Search among 13 crystals of space group Cm for a minimum optical phonon frequency of 63 cm⁻¹, tolerance 3 cm⁻¹. Method: PET-OMat-S in UPET, one candidate per run.

The candidates and their bulk modulus, as found in earlier calculations, are as follows.

```
candidate,bulk modulus (GPa)
CoNi7SiGe7,140
SiGe3Sn2,51
TaAl2SbO8,173
MgFeSe2,49
Si4PbC5,177
Si7C5,107
Mg3Zn2Se2S3,55
AlGa3Au2P6,71
Ta3SbN4O4,209
GaIn2AsP2,57
YSc4B2N7,117
CrFe10W,132
In4SbP3,50
```

For crystals of space group Cm, earlier results show a trend: those with a higher bulk modulus mostly have a higher minimum optical phonon frequency. The search uses this.

1. Start: Si7C5, with a minimum optical phonon frequency of 89 cm⁻¹.
2. Above target. Next candidate: Mg3Zn2Se2S3, whose bulk modulus is lower at 55 GPa. Result: 62 cm⁻¹.

This crystal fits the target 63 cm⁻¹. The search ends here, after two runs.